The aim of this search is to identify, among 10 crystals that contain gallium, one whose band gap equals 2.7 eV to within 0.2 eV. Each candidate was calculated individually with SIESTA 5.4.2 at the LDA level. For reference, the values of volume per atom obtained in earlier calculations are summarised below for all candidates.

```
candidate   structure  volume per atom (Å³)
GaCuI4           C2/m                 29.17
AlGa2N3          Imm2                 10.84
Al3Ga4As7          P1                 22.55
Al2GaInP4        Amm2                 21.25
Ga2Ge3Se6         R3m                 21.66
AlGaHgSe2        C2/m                 25.66
Al2Ga2AsN3         Cm                 13.22
AlGaO3            R32                  8.97
Ga2CS            P3m1                 15.62
Al3GaO6           R-3                  9.11
```

Earlier results for crystals that contain gallium show that those with a larger volume per atom mostly have a smaller band gap, and this trend was used to guide the choice of candidates.

For AlGaHgSe2, taken first, the result is 1.0 eV. As the result falls short of the target, we turned to Al2GaInP4, whose volume per atom is smaller (21.25 Å³). The calculated value is 1.3 eV. Being below the target, this result points to a smaller volume per atom. Al2Ga2AsN3, with 13.22 Å³, was therefore calculated next and gives 0.0 eV. The result for Al2Ga2AsN3 moved away from the target, contrary to the rule of thumb, so the volume per atom is evidently not the only factor. As the result falls short of the target, we turned to AlGaO3, whose volume per atom is smaller (8.97 Å³). The calculated value is 4.2 eV. A linear estimate from the two most recent results places the target near a volume per atom of 10.49 Å³. The nearest remaining candidate is AlGa2N3, with 10.84 Å³, which yields 2.8 eV. This crystal is therefore the one sought, and the search ends here.